**Following the in-plane stress of Mg4Te3Se (P3m1) as the biaxial strain in the (0001) plane changes, up to the target value**

For Mg4Te3Se (P3m1), where does the in-plane stress hit -0.33 GPa, to within 0.06 GPa, as we vary the biaxial strain in the (0001) plane? We find out with PBE in VASP. Now, runs can be done at -1, -0.5, +0.5 and +1 %, but not at any other setting.

Beginning at +0.5 %, the result is 0.31 GPa. What we have so far is too high. Physics helps here: more stretching needs more tensile stress. Following that, the next setting is -0.5 %, and it gives -0.31 GPa. That is close enough, and with two runs made the search is finished.